The question addressed here is which biaxial strain in the (0001) plane gives BaTiO3 (R3m) a band gap of 2.527 eV, with a tolerance of 0.010 eV. The answer is obtained from PBEsol calculations in VASP 6.6.1. Runs can be carried out at 0, +1.5, +3 and +4.5 % only.

An initial calculation at 0 % yields 2.276 eV. With the first run placed at the limit of the range and its value below the target, the choice of direction is fixed. The workflow proceeds to +3 %, for which the result is 2.471 eV.

The straight line through the two latest results crosses the target at about +3.9 %. Accordingly, the next run is made at +4.5 %, the closest available setting. It gives 2.527 eV. This result is within the tolerance, and the search ends after three runs.